This search sought the biaxial strain in the (0001) plane giving ZrSe2 (CdI2 type) a mean nearest-neighbour distance of 2.6967 Å, within 0.0010 Å. All runs used PBE+D3(BJ) with GPAW 26.7.0. Runs were possible only at -1, 0, +1 and +2 %.

A first calculation at -1 % returned 2.6746 Å. The value so far was too low. Since stretching a crystal usually moves its atoms apart, the next run used +1 %, which gave 2.6892 Å. The last two results, joined by a straight line, pointed to about +2.0 %. The nearest setting was +2 %, which gave 2.6968 Å. The tolerance was met at this point, and the search for 2.6967 Å was complete.